The goal was to find, among 9 crystals of space group R-3m that contain silver, a crystal with a shear modulus of 25.85 GPa, give or take 1.00 GPa. Candidates were calculated one by one with PET-OMat-S in UPET 0.3.1.

Previous calculations supplied the starting point, namely the formation energy of each candidate, listed here.

| candidate | formation energy (eV/atom) |
|---|---|
| Ag2Bi2SeS3 | -0.2253 |
| Li4InAgSn2 | -0.3246 |
| Al2Cu5Ag | -0.1190 |
| Sc2AlAg5 | -0.2600 |
| Li2NiAg4Pt | -0.1066 |
| Ag2PSe | 0.2094 |
| Cu2AgPt | -0.0277 |
| Al2Cu2Ag | -0.0378 |
| NaAgCl2 | -1.2557 |

Earlier results for crystals of space group R-3m that contain silver showed that those with a higher formation energy mostly had a higher shear modulus, and this guided the choice.

The first candidate was Li4InAgSn2, with a shear modulus of 13.35 GPa.

Too low, and the search moved to a higher formation energy, choosing Cu2AgPt (-0.0277 eV/atom), which gave 50.18 GPa.

A straight line through the last two results put the target at a formation energy of about -0.2238 eV/atom. Of the remaining candidates, Ag2Bi2SeS3 came nearest, with -0.2253 eV/atom, and it gave 14.56 GPa.

A linear estimate from the last two results pointed to a formation energy of roughly -0.1627 eV/atom. The closest candidate left was Al2Cu5Ag (-0.1190 eV/atom), which gave 30.77 GPa.

That was where the search stopped. Both the earlier results and the guiding rule pointed to a formation energy between -0.2253 eV/atom and -0.1190 eV/atom, but none of the remaining candidates sat in that window. Al2Cu5Ag had come closest, at 30.77 GPa.